Let us ask at what biaxial strain in the (001) plane the strain normal to the plane of HfTiO4 (C2) equals -2.2 %, allowing a tolerance of 0.3 %. The answer comes from calculations with PBEsol, made in Quantum ESPRESSO. Calculations are available only at the following settings: -2, -1, +1 and +2 %.

A first calculation at -2 % yields 2.8 %. The value so far is too high. Since a crystal that is stretched in a plane usually gets thinner across it, the next setting lies on the side that corrects this, and it is +1 %. It gives -1.2 %. A linear estimate from the last two runs places the target near +1.8 %. We take the nearest available setting, +2 %, and obtain -2.3 %. That is within the tolerance, and the search stops here.